Selection among crystals of space group I-42m by formation energy

Which of 9 crystals of space group I-42m has a formation energy of -1.245 eV/atom, within 0.070 eV/atom? The formation energy is calculated with PBE in GPAW, one candidate at a time. Known mean atomic masses of the candidates:

```json
[
  {"candidate": "SrSn2PbO6", "mean atomic mass (u)": 62.8},
  {"candidate": "GaCd2CuS4", "mean atomic mass (u)": 60.8},
  {"candidate": "CaTi2PbO6", "mean atomic mass (u)": 43.9},
  {"candidate": "Tl2CdSnTe4", "mean atomic mass (u)": 143.8},
  {"candidate": "Ba3Sr3Pb2SO", "mean atomic mass (u)": 113.7},
  {"candidate": "Ba4H3Cl4F", "mean atomic mass (u)": 59.4},
  {"candidate": "Li3PTe4", "mean atomic mass (u)": 70.3},
  {"candidate": "In4SbAs2P", "mean atomic mass (u)": 95.2},
  {"candidate": "Cr3P", "mean atomic mass (u)": 46.7}
]
```

The choice is guided by a trend seen in earlier results for crystals of space group I-42m: where the mean atomic mass is higher, the formation energy is mostly higher.

1. We start with CaTi2PbO6, which gives -2.669 eV/atom.
2. The result is below the target. The next candidate should have a higher mean atomic mass, and Ba3Sr3Pb2SO (mean atomic mass 113.7 u) gives -1.212 eV/atom.

This matches the target of -1.245 eV/atom within the tolerance. The crystal sought has been found.